# Matching a wanted minimum optical phonon frequency within a set of crystals of space group R3m

Which of 11 crystals of space group R3m has a minimum optical phonon frequency of 133.1 cm⁻¹, within 4.0 cm⁻¹? We calculate the minimum optical phonon frequency for one candidate at a time, with PET-OMAD-S in UPET.

Earlier calculations give the bulk modulus of each candidate. The table below lists them.

\begin{tabular}{lr}
\hline
candidate & bulk modulus (GPa) \\
\hline
Al4InP5 & 78.5 \\
LiCSN & 16.2 \\
NbVPC & 212.0 \\
In3Au2Sn & 67.7 \\
GePb2C2 & 70.1 \\
Ga3In4Sb7 & 44.5 \\
Si7C3 & 123.6 \\
CdPb3Se3S & 54.3 \\
HfNbSiC & 168.4 \\
AlGa4N5 & 183.2 \\
CuGePS & 84.7 \\
\hline
\end{tabular}

Earlier results for crystals of space group R3m show a pattern. Those with a higher bulk modulus mostly have a higher minimum optical phonon frequency. We use this to choose the next candidate.

Our first choice is CdPb3Se3S. The calculated minimum optical phonon frequency is 38.7 cm⁻¹. This is too low. So we pick a crystal with a higher bulk modulus: HfNbSiC, with 168.4 GPa. It gives 131.1 cm⁻¹. This is the crystal we want. It took two runs to find it.